**The biaxial strain in the (001) plane at which HfTi2O5 (Cm) reaches a desired density of states near the Fermi level**

This search asks which biaxial strain in the (001) plane gives HfTi2O5 (Cm) a density of states near the Fermi level of 0.321 states/eV per atom, to within 0.005 states/eV per atom. Each step is a PBEsol calculation in VASP. We can compute the crystal only at -2.4, -1.2, 0, +1.2 and +2.4 %.

A first calculation at 0 % yields 0.345 states/eV per atom.

This exceeds the target. A second setting, +1.2 %, tells us more: it gives 0.377 states/eV per atom.

A straight line through the last two runs reaches the target at about -0.9 %. The nearest available setting is -1.2 %, and it gives 0.323 states/eV per atom.

With 0.323 states/eV per atom at -1.2 %, the search reaches its goal of 0.321 states/eV per atom after three runs.

The following table collects each calculation from the text, in the sequence in which it ran.

| strain (%) | DOS within 0.4 eV of the Fermi level (states/eV per atom) |
|---|---|
| 0 | 0.345 |
| 1.2 | 0.377 |
| -1.2 | 0.323 |